Using SIESTA and PBE, the Fermi velocity of 9 crystals that contain fluorine is calculated candidate by candidate until one reaches 2.5 ×10⁵ m/s within 0.1 ×10⁵ m/s. Already available for each candidate is its mean atomic mass, as listed here.

| candidate | mean atomic mass (u) |
|---|---|
| YHF (half-Heusler) | 36.30 |
| Cu2NF (P-4m2) | 40.02 |
| MgCuNF (P3m1) | 30.21 |
| ScHF (half-Heusler) | 21.65 |
| InHF (half-Heusler) | 44.94 |
| Ni2PF (P3m1) | 41.84 |
| NbSbF (R3m) | 77.89 |
| Hg2AsF (P-6m2) | 123.78 |
| VNiF (R3m) | 42.88 |

Here we rely on earlier results for crystals that contain fluorine, in which a higher mean atomic mass mostly goes together with a higher Fermi velocity.

To start, we take Ni2PF, which gives 1.7 ×10⁵ m/s. As the value falls short of the target, the next candidate should have a higher mean atomic mass. This is InHF, at 44.94 u, which gives 3.2 ×10⁵ m/s. Too high, then. Next is VNiF, whose mean atomic mass of 42.88 u is lower, and it yields 2.6 ×10⁵ m/s. That result matches the target of 2.5 ×10⁵ m/s, and the search stops after three runs.